# Screening of crystals of space group P3m1 for a wanted maximum zone-centre phonon frequency without LO shift

To identify which of 10 crystals of space group P3m1 reaches a maximum zone-centre phonon frequency without LO shift of 714 cm⁻¹, within 20 cm⁻¹, the candidates are calculated in turn with PBEsol in the unnamed code.

Values of the bulk modulus, obtained in earlier calculations, are given for each candidate in the following table.

| candidate | bulk modulus (GPa) |
|---|---|
| In6AsP5 | 64.94 |
| Mg2Zn2TeS3 | 57.09 |
| AlGaIn4Sb6 | 45.00 |
| GaIn2As3 | 58.63 |
| In3NiCu | 96.83 |
| Zn3HgSe2S2 | 65.96 |
| TiV3Al2C2 | 173.85 |
| TaNb2CN2 | 326.54 |
| TaWSi2C4 | 224.89 |
| Ga6SbAs5 | 64.85 |

Earlier results for crystals of space group P3m1 indicate that a higher bulk modulus mostly comes with a higher maximum zone-centre phonon frequency without LO shift, and the candidates are chosen with this in mind.

A maximum zone-centre phonon frequency without LO shift of 247 cm⁻¹ is obtained for the first candidate, GaIn2As3. The result falls short of the target, and a candidate with a higher bulk modulus is therefore chosen, namely TaWSi2C4 (224.89 GPa). It yields 785 cm⁻¹. Linear estimation from the last two results gives a bulk modulus of about 202.95 GPa. The nearest remaining candidate, TiV3Al2C2 (173.85 GPa), is calculated and gives 714 cm⁻¹. This crystal matches the target of 714 cm⁻¹, and the search is stopped.